For GaAs (zinc blende), we look for the biaxial strain in the (110) plane that gives a mean nearest-neighbour distance of 2.4966 Å, to within 0.0020 Å. Each run is a PBE calculation in VASP. We can carry out runs at -1.2, 0, +1.2 and +2.4 % and at no other settings.

The search opens with a run at 0 %, which gives 2.4888 Å. So far the value is too low. Physics gives a clear hint here: stretching a crystal usually moves its atoms apart. Following that hint, we move to +1.2 % and obtain 2.4972 Å. This meets the tolerance, and no further runs are needed. For exactly 2.4966 Å, interpolation between the runs suggests a setting of about +1.11 %.